**Solution: choosing one of the crystals with the rock-salt structure by its volume per atom**

Here I look among 13 crystals with the rock-salt structure for one with a volume per atom of 18.3 Å³ within 0.7 Å³, calculating each candidate in turn with PET-MAD-S 1.6 in UPET.

The mean atomic mass of each candidate is already known and listed below.

\begin{tabular}{lr}
\hline
candidate & mean atomic mass (u) \\
\hline
AgF & 63.4 \\
InC & 63.4 \\
GaBi & 139.4 \\
ZrGe & 81.9 \\
NaSi & 25.5 \\
TiAs & 61.4 \\
CsBr & 106.4 \\
HgSe & 139.8 \\
PbS & 119.6 \\
TiC & 29.9 \\
TiN & 30.9 \\
YP & 59.9 \\
NbAs & 83.9 \\
\hline
\end{tabular}

In earlier results for crystals with the rock-salt structure, the volume per atom is mostly larger when the mean atomic mass is higher. This tells me which candidate to try.

My first choice is PbS, which gives 26.8 Å³. The value is too high, so the next candidate is NbAs, with a lower mean atomic mass of 83.9 u. It yields 18.3 Å³. This crystal meets the requirement, and the search ends.